**Finding the biaxial strain in the (110) plane that gives BeO (P4_2/mnm) a chosen band gap**

At what biaxial strain in the (110) plane does the band gap of BeO (P4_2/mnm) reach 8.55 eV, within 0.05 eV? We answer this with calculations using HSE06 in VASP. A relaxation with r2SCAN preceded these calculations and provided the crystal structures. Only the following settings are available for runs: 0, +1.5, +3 and +4.5 %.

A first calculation at 0 % yields 9.15 eV.

The result at the extreme setting exceeds the target, which leaves settings on a single side. Of these, +1.5 % is the next to run, and it returns 8.87 eV.

From a straight line through the last two points we estimate +3.2 %. The closest setting available is +3 %, giving 8.56 eV.

This result is close enough to the target of 8.55 eV, and we stop here after three runs.